Here, PBEsol calculations in VASP locate the thickness of a film with (100) faces that gives SiGeN2O (P2_1) an electron affinity of 3.91 eV to within 0.02 eV. Runs are possible at 4.8, 9.6, 14.4 and 19.2 Å only.

The first run, at 14.4 Å, gives 3.81 eV.

This is below the target. One run does not show which way to move, so a second run follows at 9.6 Å. It gives 3.91 eV.

This meets the target of 3.91 eV within the tolerance, so no further run follows.